For PbSe (CsCl type) I look for the volume per atom that brings the pressure to -0.8 GPa, give or take 0.4 GPa, using LDA in VASP 6.6.1. My calculations are restricted to 23.846, 24.93, 25.472, 26.014, 26.556, 27.097, 28.182, 29.266 and 30.349 Å³, so the answer has to come from those runs.

Run 1, at 27.097 Å³, gives -4.7 GPa. The last result is too low, and a smaller volume means a higher pressure. I therefore chose 26.556 Å³ as the next setting. Result: -3.9 GPa. A straight line through the last two runs reaches the target at about 24.46 Å³. The nearest available setting is 24.93 Å³, which gives -0.7 GPa. The result matches the target of -0.8 GPa closely enough, so I end the search.